Search over shear strain between [001] and [110] for a target band gap of SiPbO3 (cubic perovskite)

This section finds the shear strain between [001] and [110] giving SiPbO3 (cubic perovskite) a band gap of 1.489 eV, within 0.005 eV, using PBEsol calculations in GPAW. No runs are provided outside the set 0, +2.25, +4.5 and +6.75 %.

At 0 %, the first calculation yields 1.500 eV. After the first run, at a boundary setting, the value exceeded the target. The search continues on the one remaining side with +4.5 %, which yields 1.446 eV. Target bracketed by 0 % and +4.5 %. Next run at +2.25 %: 1.487 eV. This value meets the target within the tolerance, and the search is finished after three runs. The interpolated setting for exactly 1.489 eV is about +1.90 %.